## Which of the platinum-doped crystals has the wanted substitution energy

The task: among 11 platinum-doped crystals, find one with a substitution energy of -0.954 eV, give or take 0.100 eV. Each candidate is calculated separately with PBEsol, using the unnamed plane-wave code.

We start from the distance to the site's neighbours of the candidates, which earlier calculations provide:

| candidate | crystal structure | defect | mean distance to neighbours (Å) |
|---|---|---|---|
| Sr2TiFeO6 | P4/mmm | Pt-doped, cell of 40 atoms | 1.9772 |
| ThNi2 | cubic Laves | Pt-doped, cell of 24 atoms | 2.6143 |
| Al4NiRu3 | Im-3m | Pt-doped, cell of 32 atoms | 2.6075 |
| Rh3Si2 | P-3m1 | Pt-doped, cell of 30 atoms | 2.6743 |
| V3Co | Pm-3n | Pt-doped, cell of 32 atoms | 2.6295 |
| Cr2CuS4 | spinel | Pt-doped, cell of 28 atoms | 2.3815 |
| Ni3C | R-3c | Pt-doped, cell of 32 atoms | 1.9948 |
| IrGe4 | P3_121 | Pt-doped, cell of 30 atoms | 2.5957 |
| Cu2ZnSnS4 | I-42m | Pt-doped, cell of 32 atoms | 2.3245 |
| ThRu2 | I4_1/amd | Pt-doped, +1% biaxial strain in the (001) plane, cell of 24 atoms | 2.7174 |
| Hf2Cu | I4/mmm | Pt-doped, −0.8% biaxial strain in the (001) plane, cell of 27 atoms | 2.9105 |

For platinum-doped crystals, earlier results show the distance to the site's neighbours and the substitution energy mostly moving in opposite directions, so a larger distance to the site's neighbours suggests a lower substitution energy. That guides our choice. First up is Pt-doped Cr2CuS4, with a result of 0.815 eV. That's above the target. Next is Pt-doped IrGe4, whose distance to the site's neighbours is larger at 2.5957 Å, and it gives -0.019 eV. From the last two results, a straight line points to a distance to the site's neighbours of about 2.8358 Å. Among those left, Pt-doped Hf2Cu is closest with 2.9105 Å. The calculation gives -1.847 eV. The last two results define a straight line that meets the target at a distance to the site's neighbours of around 2.7567 Å. The nearest remaining crystal is Pt-doped ThRu2 (2.7174 Å), which gives -1.316 eV. Drawing a straight line through the last two points, we expect the target near a distance to the site's neighbours of 2.5858 Å. The closest candidate left is Pt-doped Al4NiRu3, at 2.6075 Å. Its result is -0.966 eV. The result is close enough, so the search can stop here with this crystal.